Matching a target bulk modulus among crystals that contain phosphorus

Among 9 crystals that contain phosphorus, a crystal with a bulk modulus of 94.77 GPa, within 2.00 GPa, was sought. Candidates were calculated one after another with PET-MAD-S 1.6 in UPET.

The following table gives the volume per atom of the candidates, as found in earlier calculations.

```
candidate,volume per atom (Å³)
AlGa7Sb2As5P (Pm),23.930
Al4AsP3 (P-43m),21.093
CaCdPF (P4/nmm),18.525
In4Sb3P (P-4m2),32.433
AlB3As2P2 (R3m),14.539
La3AlP (Pm-3m),34.098
Al2AsP (P-6m2),17.096
AlGaBP3 (P3m1),17.407
Ga3InSb2P2 (R3m),25.883
```

Since earlier results for crystals that contain phosphorus had mostly paired a larger volume per atom with a lower bulk modulus, this relation was used to pick the next candidate.

1. AlGa7Sb2As5P was calculated first and gave 61.60 GPa.
2. This was too low, so a crystal with a smaller volume per atom came next: Al2AsP, with 17.096 Å³. It gave 96.05 GPa.

This crystal was the one sought, and no further candidates were examined.